## Which of the crystals of space group P-6m2 has the elastic constant C13 we need

Here is how I searched 11 crystals of space group P-6m2 for an elastic constant C13 of 116.9 GPa, to within 6.0 GPa. Each candidate was calculated separately with PET-MAD-S 1.6 in UPET. I already had the mean nearest-neighbour distance of every candidate from previous calculations, listed below.

| candidate | mean nearest-neighbour distance (Å) |
|---|---|
| W2SiGe | 2.516 |
| KSnPBr2 | 2.778 |
| HfNb2WN4 | 2.181 |
| Hf2Mo2CN3 | 2.223 |
| MgZnSe2 | 2.521 |
| Sr2Y2P2C | 2.763 |
| LaPtSb | 2.885 |
| KBa6Sc | 4.194 |
| Li4InGe | 2.641 |
| Na2BrN | 2.430 |
| Na8Li3InPb4 | 3.116 |

For crystals of space group P-6m2, previous results suggest that a larger mean nearest-neighbour distance tends to mean a lower elastic constant C13, and I picked candidates accordingly.

First up was LaPtSb, at 42.4 GPa. As the last result was too low, the search moved to a smaller mean nearest-neighbour distance and took HfNb2WN4 (2.181 Å), giving 117.5 GPa. So this is the crystal I was looking for, and I stopped after two runs.